Among 13 crystals that contain strontium, a crystal is sought whose elastic constant C44 equals 41.6 GPa to within 3.0 GPa. Candidates are calculated one after the other with SevenNet-0 in SevenNet 0.13.0. The volume per atom of each candidate is known from earlier calculations and is listed below.

```
candidate          structure  volume per atom (Å³)
BaSrTiNbO6             F-43m                13.370
SrCeO3                  P3m1                15.722
KSrTi2O6              P4/mmm                12.344
Ba4SrO5               I4/mmm                21.252
SrGeO3      cubic perovskite                11.494
Sr2TiNbO6             P4/mmm                13.004
RbSrAu10              P6/mmm                22.591
SrMnAgAs2              I-4m2                22.822
SrHf2SnO6             P4/mmm                14.216
Sr2TiNbS6             P4/mmm                21.899
SrCl2               fluorite                29.212
Sr2HfTiO6               P4/m                13.141
Sr2HfTiO6             P4/mmm                13.285
```

Within crystals that contain strontium, earlier results show a lower elastic constant C44 mostly accompanying a larger volume per atom, which guides the selection.

The search begins with SrCl2, which gives 10.8 GPa.

As the value falls short of the target, the next candidate is chosen with a smaller volume per atom. This is SrMnAgAs2 (22.822 Å³), which yields 9.3 GPa.

The value obtained for SrMnAgAs2 departs from the target rather than approaching it. This shows that the volume per atom is not the only relevant factor, and further candidates are considered. With the value too low, SrCeO3 is chosen next for its smaller volume per atom of 15.722 Å³. Its result is 41.5 GPa.

Having reached the target after three runs, the search ends with this crystal.